Minimum direct gap of HfSnSe4 (P-3m1) as a function of biaxial strain in the (0001) plane

Calculations with PySCF at the PBE0 level are used to find the biaxial strain in the (0001) plane at which HfSnSe4 (P-3m1) has a minimum direct gap of 2.446 eV ± 0.008 eV. Crystal structures were relaxed with r2SCAN+D3(BJ) before these calculations. The data set contains runs at -1, 0, +1 and +2 % and at no other settings.

Run 1: 0 %, result 2.465 eV. Too high. To find the direction, the next run is made at −1 %, giving 2.424 eV. Between −1 % and 0 %, which are neighbours in the set of settings, the result crosses 2.446 eV without coming within the tolerance. Closest: 0 %, 2.465 eV. Estimated position of 2.446 eV by linear interpolation: about −0.5 %.